Runs with LDA in SIESTA are used to find a crystal with a formation energy of −0.828 eV/atom, within 0.200 eV/atom. There are 15 crystals of space group P2_1/c to choose from, and they are calculated one at a time.

For each candidate, the mean nearest-neighbour distance is already known from previous calculations. The table collects these values.

| candidate | mean nearest-neighbour distance (Å) |
|---|---|
| CdSb4 | 2.8498 |
| TaMoO4 | 2.0014 |
| ZnCdSe2O6 | 1.8623 |
| MnRhS4 | 2.2245 |
| CuIrAs2I2 | 2.5356 |
| HfTaO4 | 2.0134 |
| ZnNiS4 | 2.1785 |
| MnIrS4 | 2.2242 |
| CdP4 | 2.2728 |
| TaIrO4 | 1.9994 |
| ZrHfO4 | 2.0644 |
| IrRuSe4 | 2.4544 |
| ZrO2 | 2.0746 |
| HfO2 | 2.0520 |
| CoSb2 | 2.4968 |

Among crystals of space group P2_1/c, a larger mean nearest-neighbour distance mostly goes with a higher formation energy. The search uses this to pick candidates. Candidate 1 is ZnCdSe2O6, with a formation energy of −1.269 eV/atom. The value is below the target. The next candidate should have a larger mean nearest-neighbour distance. TaIrO4 has 1.9994 Å, and it gives −2.293 eV/atom. The result for TaIrO4 departs from the expected trend. The mean nearest-neighbour distance does not account for everything. Further candidates follow. Since the value falls short, we chose MnRhS4, with a larger mean nearest-neighbour distance of 2.2245 Å, and obtained −0.928 eV/atom. At −0.928 eV/atom, MnRhS4 is within the tolerance. The search stops here.